Our task is to find the pressure that brings the elastic constant C33 of BeO (wurtzite) to 478 GPa, within 4 GPa. Each trial is a calculation with PET-OMAD-S, run in UPET 0.3.1. Not every setting can be computed. The runs are limited to 0, 3, 6 and 12 GPa.

Our first run is at 6 GPa. It yields 526 GPa. The result is too high, but one point alone does not show the direction. A second run at 0 GPa gives 477 GPa. The result lies within the tolerance, so no further runs are needed.